Which of 12 crystals that contain cadmium has an elastic constant C44 of 33.2 GPa, within 1.0 GPa? We compute the elastic constant C44 one candidate at a time with SevenNet-l3i5 in SevenNet. Below are the mean nearest-neighbour distances of the candidates, as found in earlier calculations.

| candidate | structure | mean nearest-neighbour distance (Å) |
|---|---|---|
| Sr2Cd5Cu5 | P-6m2 | 2.771 |
| Al2Cd4AuIr | R3m | 2.722 |
| MnCdS2 | P-3m1 | 2.659 |
| CdO | zinc blende | 2.233 |
| SrCd | CsCl type | 3.533 |
| ZnCd2S3 | I-4m2 | 2.474 |
| Cr2CdS4 | spinel | 2.440 |
| MgCd2Se2S | I-4m2 | 2.591 |
| In2CdGeO6 | P-6m2 | 2.016 |
| Cd4TeSeS2 | P3m1 | 2.623 |
| MnCd4S5 | P3m1 | 2.525 |
| ZnCdO2 | R3m | 2.051 |

Following earlier results for crystals that contain cadmium, in which a larger mean nearest-neighbour distance mostly came with a lower elastic constant C44, the choice is made accordingly.

First up is SrCd: 15.8 GPa. Too low. Next is Sr2Cd5Cu5, with the smaller mean nearest-neighbour distance of 2.771 Å, giving 18.6 GPa. Since the value is too low, we pick CdO with its smaller mean nearest-neighbour distance (2.233 Å) and obtain 33.5 GPa. This lies close enough to the target of 33.2 GPa, which makes this crystal the answer.